We want to find the strain along [001] under uniaxial stress that brings the transverse strain of SiGeO4 (Cmmm) to 0.33 %, within 0.07 %. The transverse strain is calculated with PET-OMat-S, using UPET 0.3.1. Only the settings -2, -1, +1 and +2 % can be used for the calculations.

The first run, at +1 %, gives -0.34 %.

With the result too low, the choice of the next setting follows from the fact that a crystal that is stretched in one direction usually shrinks across it. Running -2 % gives 0.69 %.

The straight line through the last two points crosses the target at about -1.0 %. Running at -1 %, the closest available setting, gives 0.33 %.

This is within the tolerance, so the search ends here after three runs.